This section determines the strain along [001] under uniaxial stress at which the mean nearest-neighbour distance of Sn2SeS (Pmm2) reaches 2.846 Å, within 0.002 Å, using PBE calculations in ABINIT. Calculations are available only at the settings -1.5, -0.75, 0, +0.75 and +1.5 %.

The first run, at 0 %, gives 2.853 Å. The result lies above the target. Since one run alone does not indicate the direction, a second run follows at -0.75 %, giving 2.864 Å.

A straight line through the last two runs reaches the target at about +0.48 %. The nearest available setting is +0.75 %, which gives 2.845 Å. This value lies within the tolerance of the target, so the search stops here.

All runs described above appear in the table below, in the order of their execution.

| strain (%) | mean nearest-neighbour distance (Å) |
|---|---|
| 0 | 2.853 |
| -0.75 | 2.864 |
| 0.75 | 2.845 |